### Locating the thickness of a film with (100) faces at which Al2AsP (P-4m2) reaches a target band gap

Al2AsP (P-4m2): the thickness of a film with (100) faces is sought at which the band gap equals 1.003 eV within 0.030 eV. Runs use PBE in GPAW. The available settings are limited to 6, 9.9, 13.9 and 17.9 Å.

First run, at 13.9 Å: 0.900 eV. The result falls short of the target, but one point does not fix the direction. Second run at 17.9 Å: 1.003 eV. The target is 1.003 eV, and this result is within tolerance. The search ends after two runs.